The question was which biaxial strain in the (0001) plane brings the in-plane stress of AlGa5In2N8 (P3m1) to -5.48 GPa, give or take 0.60 GPa. I answered it with PET-OMAD-S runs in UPET. The calculations can only be done at -1.6, -0.8, +0.8 and +1.6 %, so those are the values to pick from.

The first run, at -0.8 %, gave -2.81 GPa.

We are too high at this point. It is known that more stretching needs more tensile stress. That points to -1.6 %, which gives -5.85 GPa. This lies within the tolerance of the target. The search took two runs.